The question is which of 15 point defects in crystals that contain arsenic has a change in volume per atom of −6.0 %, within 0.3 %. We calculate the change in volume per atom one candidate at a time, with SevenNet-0 in SevenNet.

From earlier calculations we already know the distance to the site's neighbours of every candidate. They are collected here.

| candidate | crystal structure | defect | mean distance to neighbours (Å) |
|---|---|---|---|
| AlInAsP | P3m1 | Te-doped, cell of 36 atoms | 2.801 |
| Al4SbAs3 | Pmm2 | Se-doped, cell of 32 atoms | 2.519 |
| Al2In3As5 | Imm2 | Mg-doped, cell of 30 atoms | 2.609 |
| GaInSbAs | R3m | Ti-doped, cell of 28 atoms | 2.546 |
| Zn2GeSnAs4 | I-4 | Si-doped, cell of 40 atoms | 2.417 |
| Ag3AsS4 | Pmn2_1 | 25% Bi | 2.573 |
| Ga2In3As5 | I-4m2 | 20% Te | 2.941 |
| Ga4SbAs3 | P3m1 | In-doped, cell of 32 atoms | 2.678 |
| Sc3B5As8 | Pm | C-doped, cell of 32 atoms | 1.566 |
| Ga5As3P2 | R3m | Bi-doped, cell of 40 atoms | 2.693 |
| Al2Ga2InAs5 | R3m | Si-doped, cell of 30 atoms | 2.454 |
| Ga2InAs3 | Pmm2 | 16.7% C | 2.112 |
| In2Pt8As | P4/mmm | 12.5% Ag | 2.899 |
| SrAl2GaAs | P3m1 | Si-doped, cell of 30 atoms | 2.539 |
| Al2AsP | P-4m2 | Ge-doped, cell of 32 atoms | 2.467 |

We are guided by earlier results for point defects in crystals that contain arsenic, in which those with a larger distance to the site's neighbours mostly show a larger change in volume per atom.

The search begins with Bi-doped Ga5As3P2, whose change in volume per atom turns out to be 1.4 %. Since the value is too high, we pick a candidate with a smaller distance to the site's neighbours. That is Si-doped Zn2GeSnAs4, at 2.417 Å, which yields −1.6 %. The straight line through the two most recent results meets the target at a distance to the site's neighbours near 2.012 Å. So Ga2InAs3 with 16.7% C is next, at 2.112 Å, and it gives −9.9 %. The search closes here without finding the crystal. From what we have computed, and from the rule that steered us, its distance to the site's neighbours ought to lie between 2.112 Å and 2.417 Å. There is, however, no remaining candidate in that range. Of everything tried, Ga2InAs3 with 16.7% C came closest, with −9.9 %.